The question was at which share of Ca replaced by Pb the volume per atom of CaF2 (fluorite) reached 14.059 Å³, within 0.200 Å³. We answered it with PET-MAD-S 1.6 calculations in UPET. We could run the calculations at 0, 25, 50, 75 and 100 % and at no other settings.

We started at 0 %. The result was 13.500 Å³. The first run sat at the edge of the available settings, and its value came out too low. That left one side to search. 25 % came next and gave 14.469 Å³. Results for the neighbouring settings 0 % and 25 % bracketed the target of 14.059 Å³. Neither was close enough. The best was 25 %, with 14.469 Å³. A straight line between the two results hit the target at about 14 %. No setting was found.